The target is a bulk modulus of 223.5 GPa, within 9.0 GPa, and the candidates are 14 crystals of space group Imm2. Calculations with PET-OMat-S in UPET are run for one of them at a time. The following table lists the volume per atom for each candidate, taken from earlier calculations.

| candidate | volume per atom (Å³) |
|---|---|
| Ta3NbN4 | 10.79 |
| Ga2BSb2As | 23.75 |
| Mn2HgTe3 | 33.40 |
| Si3Ge7 | 22.68 |
| Ce2Al2SiGe | 21.81 |
| Al3As2P | 22.60 |
| HfTaNbC3 | 11.68 |
| TiNbMo2 | 16.50 |
| TiTaVB3 | 11.19 |
| V4Fe4N | 11.23 |
| Ta2AsP | 16.74 |
| AlGa4AsP4 | 21.40 |
| TiVP2 | 14.39 |
| MnFeNi2 | 11.03 |

Earlier results for crystals of space group Imm2 show that those with a larger volume per atom mostly have a lower bulk modulus, and this guides the choice. We start with Ce2Al2SiGe, which gives 75.3 GPa. Since the value is too low, we pick a candidate with a smaller volume per atom. That is TiTaVB3, at 11.19 Å³, which yields 220.1 GPa. The search is complete after two runs, since this crystal meets the requirement.